Which of 12 films with (001) faces that contain indium has a surface energy of 0.47 J/m², to within 0.06 J/m²? The surface energy is calculated with PET-MAD-S 1.6 in UPET, one candidate at a time.

The table below gives the mean nearest-neighbour distance of each candidate, taken from earlier calculations.

| candidate | crystal structure | film | mean nearest-neighbour distance (Å) |
|---|---|---|---|
| Sc2InN3(001) | Immm | 9.6 Å | 2.142 |
| GaInS3(001) | C2/m | 14.0 Å | 2.346 |
| ScInN2(001) | I4_1/amd | 6.8 Å | 2.215 |
| InN(001) | rock salt | 13.9 Å | 2.312 |
| GaInO3(001) | C2/m | 11.8 Å | 1.888 |
| InAu3Sb2(001) | I4/mmm | 8.6 Å | 2.772 |
| In2MoO6(001) | P4_2/mnm | 4.8 Å | 1.955 |
| Ca3In2As4(001) | Pnnm | 4.3 Å | 2.693 |
| AlIn6(001) | C2/m | 9.4 Å | 3.079 |
| YInN2(001) | I4_1/amd | 9.3 Å | 2.306 |
| InCl(001) | Cmcm | 9.0 Å | 2.819 |
| InAs(001) | rock salt | 11.3 Å | 2.775 |

In earlier results for films with (001) faces that contain indium, those with a larger mean nearest-neighbour distance have mostly had a lower surface energy, so we choose candidates with this in mind.

1. Take InCl(001) first. Its calculated surface energy is 0.15 J/m².
2. Since the value is too low, we choose InAu3Sb2(001), with a smaller mean nearest-neighbour distance of 2.772 Å, and obtain 0.21 J/m².
3. Too low, so a smaller mean nearest-neighbour distance is wanted. We take Ca3In2As4(001) (2.693 Å), which yields 0.79 J/m².

Taking the results so far together with the rule that has guided the search, the crystal we are looking for should have a mean nearest-neighbour distance between 2.693 Å and 2.772 Å. None of the candidates not yet tried falls within that range, so the search ends here. The closest result was that of InAu3Sb2(001), at 0.21 J/m².